The question is at which pressure the change in volume per atom of Hf2SN2 (P-3m1) reaches -4.4 %, within 0.2 %. Calculations with PBEsol in VASP answer it. Calculations are available only at 3, 6, 9 and 12 GPa.

Starting at 3 GPa, the result is -1.6 %.

The value from the first run, made at an extreme setting, exceeds the target. With the search thus confined to one side, 9 GPa follows and gives -4.4 %.

The result meets the target of -4.4 % within the tolerance, so the search stops here.